## Finding the biaxial strain in the (001) plane that gives Ge4SnTe5 (Cm) the wanted density

Target for Ge4SnTe5 (Cm): a density of 5.98 g/cm³, within 0.01 g/cm³. I change the biaxial strain in the (001) plane and calculate each setting with PBE in GPAW. I can only run the calculations at -1.2, 0, +1.2 and +2.4 %.

The first run, at +2.4 %, gives 5.89 g/cm³. So far the result is too low. I know that stretching a crystal usually lowers its density, so the next setting to try was +1.2 %. It gave 5.92 g/cm³.

By a straight line through the last two results, the target lies at about -1.2 %. I ran the nearest setting, -1.2 %, and got 6.05 g/cm³. The linear estimate from the last two runs is about +0.1 %. I used 0 %, the closest setting, and got 5.99 g/cm³. Close enough to 5.98 g/cm³. Search done.